I used LDA in Quantum ESPRESSO 7.5 to find which of 11 crystals that contain zinc reaches a band gap of 2.8 eV. The tolerance was 0.1 eV, and each run covered one candidate.

The mean nearest-neighbour distance of every candidate is already known from earlier calculations. I have listed them below.

```
candidate            mean nearest-neighbour distance (Å)
ZnCd2Te2Se (P3m1)                                   2.64
Sc4ZnPt (C2/m)                                      2.77
MgZn2S3 (P3m1)                                      2.31
Zn3CdTe2Se2 (P3m1)                                  2.51
ZnBeS2 (P-4m2)                                      2.15
Ba3Zn2Cd (P-3m1)                                    3.42
ZnO (zinc blende)                                   1.95
ZrZn2 (cubic Laves)                                 2.69
Zn2GeSe4 (I-42m)                                    2.38
Sc2TiZnO6 (R3)                                      1.94
Zn4SeS3 (P3m1)                                      2.30
```

The choice was guided by earlier results for crystals that contain zinc. In those, a larger mean nearest-neighbour distance mostly came with a smaller band gap.

1. The search began with MgZn2S3. That gives 2.3 eV.
2. That is too low. So the next candidate has a smaller mean nearest-neighbour distance: ZnBeS2, at 2.15 Å. It gives 2.8 eV.

That matches the target of 2.8 eV. The search ends with this crystal, after two runs.